The strain along [0001] under uniaxial stress at which the volume per atom of Zr4HfCN4 (R-3m) reaches 11.720 Å³, within 0.010 Å³, is sought. It is determined by calculations with LDA in VASP. No settings other than 0, +1.5, +3 and +4.5 % are available for runs.

The search is begun at +3 %, where 11.872 Å³ is found.

So far the value is too high. It is known that stretching a crystal usually gives it more volume, and the search is therefore moved to 0 %, where 11.719 Å³ results.

The target of 11.720 Å³ is thus reached within the tolerance, and the search ends here.